## Matching a given band gap among films that contain silicon

Among 10 films that contain silicon, the one with a band gap of 4.56 eV, within 0.10 eV, is sought. Candidates are calculated one after another with r2SCAN, using the unnamed plane-wave code. Values of mean nearest-neighbour distance from earlier calculations are available for all candidates and are given below.

| candidate | crystal structure | film | mean nearest-neighbour distance (Å) |
|---|---|---|---|
| SiO2(0001) | P3_221 | 12.7 Å | 1.59 |
| Si2GeC(11-20) | P3m1 | 8.6 Å | 2.05 |
| SiC(100) | C2/m | 10.0 Å | 1.72 |
| Mg2Si(311) | antifluorite | 11.4 Å | 2.59 |
| LaTaSi2O8(100) | I-4m2 | 10.3 Å | 1.72 |
| CoNiPtSi3(11-20) | R3m | 3.7 Å | 2.23 |
| MoSi2(110) | I4/mmm | 6.8 Å | 2.55 |
| YNi2Si2(100) | I4/mmm | 5.9 Å | 2.37 |
| TiPtSi(010) | Pnma | 9.5 Å | 2.46 |
| CoIrSiGe(100) | P2_1 | 18.8 Å | 2.36 |

The choice was guided by a trend found in earlier results for films that contain silicon: where the mean nearest-neighbour distance is larger, the band gap is mostly smaller. The first calculation, for CoNiPtSi3(11-20), yields a band gap of 0.00 eV. Since the result is too low, SiO2(0001) is chosen next for its smaller mean nearest-neighbour distance of 1.59 Å. Its calculated value is 4.51 eV. Its value lies within the tolerance, and it is thus the crystal sought.